To find the share of Ge replaced by Sb at which the distance to the site's neighbours of Ge4Se3S (Pm) comes to 2.676 Å, give or take 0.010 Å, I did a series of rev-vdW-DF2 runs in VASP 6.6.1. I have 0, 6.25, 12.5 and 25 % to choose from when setting up runs, and nothing in between.

At 0 % the result is 2.545 Å. Since the starting setting was already an extreme one and the result was too low, I could only move in one direction. The next run, with 12.5 %, gives 2.813 Å.

Drawing a straight line through the last two results puts the target near 6.1 %. So next is 6.25 %, giving 2.675 Å. This meets the target of 2.676 Å within the tolerance, and I stopped after three runs.